Calculations with PBE in SIESTA 5.4.2 locate the pressure that brings the Fermi velocity of SnPb (I-4m2) to 11.742 ×10⁵ m/s, within 0.040 ×10⁵ m/s. The computed data cover only the settings 0, 1, 2 and 4 GPa.

Run one, at 0 GPa, gives 11.504 ×10⁵ m/s. With the first run at the end of the range already too low, the remaining candidates lie on one side. Of these, 2 GPa comes next and gives 11.992 ×10⁵ m/s. By a straight line through the two latest runs, the target lies at about 1.0 GPa, so 1 GPa is next, giving 11.746 ×10⁵ m/s. As this lies within the tolerance, no further runs are needed. The search took three runs.